This experiment searches 13 crystals with the cubic perovskite structure for a formation energy of -1.4282 eV/atom, with a tolerance of 0.0900 eV/atom. The formation energy of each candidate is obtained separately with LDA in CP2K.

Earlier calculations give the following values of mean nearest-neighbour distance for the candidates.

```
candidate,mean nearest-neighbour distance (Å)
AlGaO3,1.95
CsPbBr3,3.12
LaCuO3,2.06
KAgF3,2.30
ScAlO3,1.93
RbCdBr3,2.92
LaTiO3,2.10
RbMgF3,2.17
LaScO3,2.16
RbGeBr3,2.91
LaAlO3,2.03
CsCdF3,2.39
YTiO3,2.06
```

Within crystals with the cubic perovskite structure, the mean nearest-neighbour distance and the formation energy have so far tended to rise together, those with a larger mean nearest-neighbour distance mostly having a higher formation energy. This informs the selection.

The first candidate is CsCdF3, and its formation energy comes out at -2.5915 eV/atom.

Below target. Next: RbGeBr3, larger mean nearest-neighbour distance (2.91 Å). Result: -1.3813 eV/atom.

The result matches the target of -1.4282 eV/atom, so this crystal is the one looked for, found after two runs.